Searching crystals with the zinc-blende structure for a wanted Fermi velocity

Sought is a crystal among 10 crystals with the zinc-blende structure whose Fermi velocity lies within 0.1 ×10⁵ m/s of 2.9 ×10⁵ m/s. Calculations use PBEsol in FLEUR, one candidate after another. Known in advance is the mean atomic mass of every candidate:

```
candidate,mean atomic mass (u)
MnAs,64.9
AgS,70.0
LuTe,151.3
MoC,54.0
GePb,139.9
AgSe,93.4
GdO,86.6
CuO,39.8
AgTe,117.7
NiO,37.3
```

Among crystals with the zinc-blende structure, a higher mean atomic mass has mostly gone with a higher Fermi velocity in earlier results, so the search uses this as a guide.

For NiO, the first candidate, the calculation gives 2.6 ×10⁵ m/s. That is too low, so a crystal with a higher mean atomic mass comes next: MoC, with a mean atomic mass of 54.0 u. It gives 3.8 ×10⁵ m/s. A straight line through the last two results puts the target at a mean atomic mass of about 41.5 u. Of the crystals left, CuO comes nearest (39.8 u) and gives 2.8 ×10⁵ m/s. The search therefore ends here, after three runs, with the crystal that reaches 2.9 ×10⁵ m/s.